A crystal with a chosen electron affinity among sheets that contain selenium

You wanted to know which of the 11 sheets that contain selenium has an electron affinity of 3.819 eV, within 0.060 eV. Since the electron affinity has to be calculated for one candidate at a time, I ran them one after another with r2SCAN in VASP. I should add that the structures used here had already been relaxed with PBE+D3(BJ).

The following table gives the band gap of all the candidates, as found in earlier calculations.

```
candidate,form,band gap (eV)
Zr2Hf2Se3S5,single layer,0.934
BiSb3Te2Se4,single layer,1.161
Bi2Se3,2 layers,0.750
SnSe2,2 layers,0.937
GaSe,"turned 180°, Se over a hollow",1.900
Bi2Te2Se,single layer,1.202
HfSe2,5 layers,0.668
Bi2TeSe2,2 layers,0.988
MgIn2Se4,single layer,1.272
W5Se4S6,single layer,1.940
InSe,"turned 180°, Se over Se",1.615
```

For sheets that contain selenium, earlier results show the band gap and electron affinity mostly move in opposite directions: where the band gap is larger, the electron affinity is mostly smaller. That guided the choice.

The search began with SnSe2, at 5.321 eV. To bring the value down, the next candidate needed a larger band gap, so I took W5Se4S6 (1.940 eV), which gave 3.645 eV. A straight line through the last two results puts the target at a band gap of about 1.836 eV. Of the crystals left, GaSe comes nearest, at 1.900 eV, and it gave 3.809 eV. That makes this crystal the one being looked for, and the search stops here.